Finding the share of As replaced by P that gives GaAs (zinc blende) a specified lattice parameter a

For GaAs (zinc blende), the share of As replaced by P is sought at which the lattice parameter a equals 5.5645 Å within a tolerance of 0.0100 Å. The calculations are done with PBE in VASP. Only the settings 0, 25, 50, 75 and 100 % are available for the runs.

A first run is made at 25 %. It gives 5.6855 Å. This exceeds the target. To learn which way to go, a second run is made at 0 %, which gives 5.7478 Å. A straight line through the last two runs reaches the target at about 74 %. The nearest available setting is 75 %, which gives 5.5632 Å. This result is acceptable within the tolerance, which ends the search.